Which of 10 crystals of three elements has a mean nearest-neighbour distance of 2.567 Å, within a tolerance of 0.050 Å? To answer this, the mean nearest-neighbour distance of individual candidates is calculated in turn with PBE in VASP 6.6.1. The table below gives the mean atomic mass of the candidates, known before the search begins.

| candidate | structure | mean atomic mass (u) |
|---|---|---|
| K2ZnTe2 | Ibam | 79.8 |
| TaCdSe2 | P-6m2 | 112.8 |
| Ba3SrBi2 | Immm | 152.9 |
| MgZn2O3 | Cm | 33.8 |
| NbSiC2 | Cm | 36.3 |
| VCo2Si | Heusler | 49.2 |
| Ti2MnCo | P4/mmm | 52.4 |
| CdAl2O4 | Pnma | 32.9 |
| AlInS3 | R-3 | 47.6 |
| Li2NdIn | Heusler | 68.2 |

In selecting candidates, use is made of the observation, based on earlier results for crystals of three elements, that a higher mean atomic mass is mostly associated with a larger mean nearest-neighbour distance.

The calculation for VCo2Si, taken first, gives 2.455 Å. The result is below the target, which points to a crystal with a higher mean atomic mass. For Li2NdIn, with a mean atomic mass of 68.2 u, the value obtained is 3.065 Å. A linear estimate from the last two results puts the target near a mean atomic mass of 52.7 u. The closest remaining candidate is Ti2MnCo (52.4 u), which yields 2.561 Å. With a value of 2.561 Å, Ti2MnCo lies within the tolerance of the target, and three runs suffice.